Which of 12 crystals of space group Pmc2_1 that contain germanium has a lattice parameter b of 6.1113 Å, within 0.0500 Å? The lattice parameter b is calculated for one candidate at a time, with MACE-MPA-0 in MACE 0.3.16. The mean atomic mass is already known for every candidate:

| candidate | mean atomic mass (u) |
|---|---|
| Ti2SiGe | 49.1 |
| CoNiSiGe | 54.6 |
| CoPtSiGe | 88.7 |
| SiGe | 50.4 |
| PtIrSiGe | 122.0 |
| PdPtGe2 | 111.7 |
| NiRuGe2 | 76.3 |
| PtIrGe2 | 133.1 |
| PdPtSiGe | 100.6 |
| HgGeH2O4 | 42.4 |
| NiIrGe2 | 99.0 |
| Ni2SiGe | 54.5 |

For crystals of space group Pmc2_1 that contain germanium, earlier results link mean atomic mass and lattice parameter b. A higher mean atomic mass mostly means a larger lattice parameter b. The next candidate is chosen on that basis.

First: PtIrGe2. Result: 6.2035 Å.

Too high. So the next pick has a lower mean atomic mass. PtIrSiGe, with 122.0 u, gives 6.0935 Å.

This is the crystal the search was for. The search ends.